### Which of the crystals of space group R32 has the wanted formation energy

Goal: among 12 crystals of space group R32, one with a formation energy of −1.43 eV/atom, within 0.10 eV/atom. The formation energy is calculated per candidate with SevenNet-0 in SevenNet. Earlier calculations give the mean nearest-neighbour distance for every candidate. These values are collected in the following table.

```
candidate,mean nearest-neighbour distance (Å)
Zr3O,2.28
NaLi3Ta4O12,2.02
HfTi2PbO6,2.04
Nb3Pt2Mo3,2.62
Ti3Nb3Bi2,2.75
CaZrAl2O6,1.95
Fe4Se3S3,2.31
GaBiO3,2.10
ScAl3O6,1.92
BaHfTi2O6,2.05
BaZrAl2O6,2.01
SrSc2ZrO6,2.07
```

Within crystals of space group R32, earlier results show that the formation energy is mostly higher when the mean nearest-neighbour distance is larger. Candidates are chosen with this in mind. We start with ScAl3O6 and obtain a formation energy of −3.11 eV/atom. Since the value is below the target, the next choice is Zr3O, whose mean nearest-neighbour distance is larger at 2.28 Å. The result is −1.38 eV/atom. This is the crystal the search was looking for.